### Search over pressure for a target mean nearest-neighbour distance of CaZn2O3 (P3m1)

At which pressure does the mean nearest-neighbour distance of CaZn2O3 (P3m1) reach 1.95 Å, within 0.01 Å? PBEsol calculations in VASP answer this. The entries for this crystal cover 0, 3, 6 and 12 GPa and no other settings.

The first run, at 0 GPa, gives 2.00 Å. The last result is too high. As pressure usually brings the atoms closer together, the next candidate is 6 GPa, whose run gives 1.97 Å. The last two results, joined by a straight line, point to about 10.0 GPa. At 12 GPa, the nearest setting, the result is 1.95 Å. With 1.95 Å at 12 GPa, the result is within tolerance, and the search ends after three runs.